Setting the lattice parameter a of HfSi2GeO8 (Imm2) through the pressure

At what pressure does the lattice parameter a of HfSi2GeO8 (Imm2) come to 5.98 Å, within 0.01 Å? The runs below, done with PBEsol in VASP, answer this. Keep in mind that we can run it at 0, 5, 10 and 20 GPa, and at no other setting.

I started at 0 GPa, which gave 6.14 Å. The value so far is too high. Since pressure usually shortens the lattice parameters, the next setting belongs on the side that corrects this, so I tried 5 GPa, which gives 6.09 Å. A linear estimate from the last two runs gives about 16.0 GPa. The next run was therefore at 20 GPa, the nearest available setting, with a result of 5.97 Å. That meets the target within the tolerance, so there was no need to go further. In all, the search used three runs.